## Screening crystals with the cubic Laves structure for a target mean nearest-neighbour distance

The target was a mean nearest-neighbour distance of 2.5880 Å, within 0.0100 Å. The candidates were 10 crystals with the cubic Laves structure. I calculated one at a time, with EAM in LAMMPS.

The mean atomic mass is already known for every candidate. Here it is:

```
candidate	mean atomic mass (u)
TaFe2	97.5
Au2Pb	200.4
ZrNi2	69.5
TaCo2	99.6
ZrCo2	69.7
ZrW2	153.0
Fe2Ni	56.8
MgAu2	139.4
ZrFe2	67.6
TiMo2	79.9
```

Earlier results for crystals with the cubic Laves structure show that those with a higher mean atomic mass mostly have a larger mean nearest-neighbour distance. I used that to pick the next candidate.

The first run was for MgAu2. It gave a mean nearest-neighbour distance of 2.8642 Å. Too high. Next was ZrCo2, with a lower mean atomic mass of 69.7 u. The result was 2.5917 Å. That matches 2.5880 Å within the tolerance. This is the one. It took two runs.